Task: find the strain along [001] under uniaxial stress at which the volume per atom of ZnS (zinc blende) reaches 18.964 Å³, within 0.009 Å³. Calculations with PBEsol+U+D3(BJ)-ATM in the unnamed code answer this. Calculations can be set up at -2, -1, 0, +1 and +2 % and at no other settings.

At 0 %, the result is 19.012 Å³. The value is too high. Since stretching a crystal usually gives it more volume, the next run uses -2 %, which gives 18.926 Å³. A straight line through the last two runs reaches the target near -1.1 %. The nearest available setting, -1 %, gives 18.969 Å³. That meets the target within the tolerance. The search stops here after three runs.